Using PET-OMat-S in UPET 0.3.1, we search for the biaxial strain in the (001) plane that gives TaVMoSi6 (P2) a volume per atom of 14.20 Å³, within 0.05 Å³. Calculations were possible only at -2.4, -1.2, 0, +1.2 and +2.4 %.

Our first run is at -1.2 %, and it comes out at 13.47 Å³. The value so far is too low. Since stretching a crystal usually gives it more volume, the next setting should lie on the side that corrects this, so we try 0 %, which gives 13.71 Å³. Going by a straight line through the last two runs, the target lies at about +2.4 %. So the next run is at +2.4 %, the nearest possible setting, which gives 14.21 Å³. With this result inside the tolerance, we can stop the search.